### Screening arsenic-doped crystals for a target substitution energy

Using the unnamed code with r2SCAN+D3(BJ), we calculate the substitution energy of 10 arsenic-doped crystals, one at a time, until one reaches 2.94 eV within 0.06 eV. The table below lists the change in volume per atom for every candidate, taken from earlier calculations.

| candidate | crystal structure | defect | change in volume (%) |
|---|---|---|---|
| PdPt5Se12 | C2/m | As-doped, cell of 36 atoms | −1.579 |
| HfTe2 | CdI2 type | As-doped, cell of 27 atoms | −1.818 |
| Zr3PtTe4S4 | Pm | As-doped, cell of 24 atoms | −0.389 |
| Bi3SbTe5Se | R3m | As-doped, cell of 40 atoms | −1.392 |
| W3MoS8 | Pmm2 | As-doped, cell of 24 atoms | −0.076 |
| WMoSe4 | P-6m2 | As-doped, cell of 24 atoms | −0.792 |
| BiSbTeSe2 | R3m | As-doped, cell of 35 atoms | −1.601 |
| Sb2S3 | C2/m | As-doped, cell of 30 atoms | −2.611 |
| Sb2Se3 | Pnma | As-doped, cell of 40 atoms | −0.465 |
| ZnS | R3m | As-doped, cell of 30 atoms | 0.882 |

We are guided by a trend from earlier results for arsenic-doped crystals: a larger change in volume per atom mostly comes with a higher substitution energy.

The first result, for As-doped HfTe2, is 0.78 eV.

Since the value falls short, we try As-doped W3MoS8, whose change in volume per atom is larger at −0.076 %. It gives 2.19 eV.

A linear estimate from the last two points suggests a change in volume per atom near 0.851 %. Of those left, As-doped ZnS, at 0.882 %, comes closest and yields 2.92 eV.

That matches the target of 2.94 eV, so this is the crystal sought.